# Finding a wanted ionisation energy among films that contain tantalum

We search 9 films that contain tantalum for an ionisation energy of 5.03 eV, within 0.09 eV. Each candidate is calculated in turn with r2SCAN in VASP. All structures had first been relaxed using PBE. Earlier calculations provide the band gap for all candidates. They are listed here.

\begin{tabular}{lrrr}
\hline
candidate & crystal structure & film & band gap (eV) \\
\hline
TaNbO5(010) & Cm & 9.6 Å & 2.48 \\
LiTaO3(11-20) & R3c & 5.2 Å & 4.28 \\
TaNO(001) & P2\_1/c & 10.3 Å & 2.17 \\
HfTa2O6(10-10) & P-3m1 & 6.3 Å & 0.19 \\
TaNbAsP(010) & Imm2 & 3.4 Å & 0.18 \\
YTaO4(010) & P2/c & 5.5 Å & 5.17 \\
Ta2O5(100) & Pmmn & 9.7 Å & 2.70 \\
TaAlO4(001) & C2/m & 18.6 Å & 4.27 \\
TaSiC2(11-20) & R3m & 6.4 Å & 0.31 \\
\hline
\end{tabular}

Earlier results for films that contain tantalum show that those with a larger band gap mostly have a higher ionisation energy. This guides the choice.

1. First candidate: TaAlO4(001). Result: 7.17 eV.
2. The value is above the target, so we pick a smaller band gap. HfTa2O6(10-10) has 0.19 eV and gives 4.99 eV.

That is within the tolerance, so this crystal is the one sought. The search took two runs.